**Finding the pressure that gives MnCdPb2O4 (P4/mmm) a target maximum atomic spin moment**

For MnCdPb2O4 (P4/mmm) we ask which pressure gives a maximum atomic spin moment of 2.278 μB within 0.005 μB. The answer comes from a series of PBE calculations carried out in Quantum ESPRESSO 7.5. Only 0, 4, 8 and 12 GPa can be chosen as settings for a run.

The first run, at 12 GPa, gives 2.237 μB.

The first run used a setting at one end of the range, and its value came out too low. That leaves only settings on one side, so the next run uses 8 GPa, which gives 2.278 μB. That is within the tolerance, and the search ends here.